Adjusting pressure to set the density of MoSe2O9 (Cmmm)

The question was at which pressure the density of MoSe2O9 (Cmmm) reached 4.33 g/cm³, within 0.02 g/cm³. It was answered with PET-MAD-S 1.6 calculations in UPET. Runs were available for 0, 3, 6 and 9 GPa, and only for these.

At 0 GPa, the starting point, the result was 4.30 g/cm³. It is known that pressure raises the density. With the value too low, 6 GPa was chosen next and gave 4.45 g/cm³. Since the results at 0 GPa and 6 GPa bracketed the target, the next run was at 3 GPa, which lies between them. The result was 4.38 g/cm³. The closest result was 4.30 g/cm³, obtained with 0 GPa. No setting fell within the tolerance: the neighbouring settings 0 GPa and 3 GPa gave results on either side of 4.33 g/cm³, and a straight line between them reached it at about 1.1 GPa.